Which of the elemental crystals meets a target elastic constant C11

This search uses vdW-DF2 in SIESTA to calculate the elastic constant C11 of 8 elemental crystals, one at a time, until one comes to 56.6 GPa within 9.0 GPa. Earlier calculations already give the volume per atom of each candidate:

| candidate | structure | volume per atom (Å³) |
|---|---|---|
| Ta | bcc | 19.07 |
| Sr | bcc | 51.03 |
| W | bcc | 16.98 |
| Mg | hcp | 22.86 |
| Sr | fcc | 50.27 |
| Si | diamond | 21.66 |
| Mg | bcc | 22.65 |
| Li | fcc | 19.15 |

For elemental crystals, earlier data suggest the volume per atom and the elastic constant C11 mostly move in opposite directions: a larger volume per atom usually means a lower elastic constant C11. This steers the search.

Candidate one is Sr (fcc), and it gives 18.0 GPa. Below target. Next is Mg (hcp), chosen for its smaller volume per atom (22.86 Å³), and it gives 59.8 GPa. This is the crystal we were looking for, found after two runs.